Which of 8 crystals that contain selenium has a band gap of 3.05 eV, within 0.03 eV? The band gap is calculated with HSE03 in VASP 6.6.1 for one candidate at a time. All crystal structures come from a prior relaxation with PBEsol.

Candidates and their known mean atomic mass:

```
candidate    structure  mean atomic mass (u)
SiSe2            I-42d                    62
Mg3Te2Se         P-6m2                    68
Cd2SeS            P3m1                    84
BePbSeS           P3m1                    82
HgPbSeS           P3m1                   130
Cd8Se3S5          P3m1                    81
MgCd3Te2SeS       Pmm2                    91
Sb4Te3Se3         C2/m                   111
```

Earlier results for crystals that contain selenium show that those with a higher mean atomic mass mostly have a smaller band gap. This guides the choice of candidates.

Candidate 1, BePbSeS: band gap 0.78 eV. The value is too low. Mg3Te2Se, with a lower mean atomic mass of 68 u, comes next and gives 0.91 eV. That is too low. Next comes a crystal with a lower mean atomic mass: SiSe2, at 62 u. It gives 3.04 eV. This crystal is the one sought. Search complete.